Among 9 crystals that contain indium, we looked for a crystal with an elastic constant C12 of 50.3 GPa, within 4.0 GPa. Each candidate was calculated separately with PET-MAD-S 1.6 in UPET 0.3.1. Earlier calculations had given the volume per atom for every candidate. The values were as follows.

```
candidate    structure  volume per atom (Å³)
InAuPd2Sn2       P-3m1                20.010
CsRbLiInCl6      F-43m                26.898
AlGa2InSb4         R3m                30.572
YIn4N5            R-3m                12.934
InAu3Bi4         P-3m1                27.123
NaIn2         P6_3/mmc                26.173
ScGa6InN8        P-42m                12.237
InCuSe2            R3m                24.448
Ga2InBi3          P3m1                34.162
```

Earlier results for crystals that contain indium showed that those with a larger volume per atom mostly had a lower elastic constant C12, and this guided the choice of candidates. We started with ScGa6InN8, which gave 140.7 GPa. Since the value was too high, the next candidate had a larger volume per atom. This was InAu3Bi4, with a volume per atom of 27.123 Å³, and it gave 59.1 GPa. That was too high, so a crystal with a larger volume per atom came next: AlGa2InSb4, whose volume per atom was 30.572 Å³. It gave 29.5 GPa. At this point the search was ended. The results gathered over three runs and the rule behind the search indicated a volume per atom between 27.123 Å³ and 30.572 Å³ for the wanted crystal, but no candidate that had not yet been tried lay there. The closest value recorded was 59.1 GPa, found for InAu3Bi4.